Search over biaxial strain in the (11-20) plane for AlGaIn2O6 (P-6m2): the maximum zone-centre phonon frequency without LO shift should come to 737 cm⁻¹ within 4 cm⁻¹. Calculations: PBEsol, VASP. Runs are limited to -2, -1, 0, +1 and +2 %.

Run 1 at +1 % yields 696 cm⁻¹. Below target. To find the direction, a second run at 0 %: 717 cm⁻¹. Drawing a straight line through the last two results gives about −1.0 %. −1 % is the nearest setting and yields 738 cm⁻¹. This is within the tolerance, so the search ends.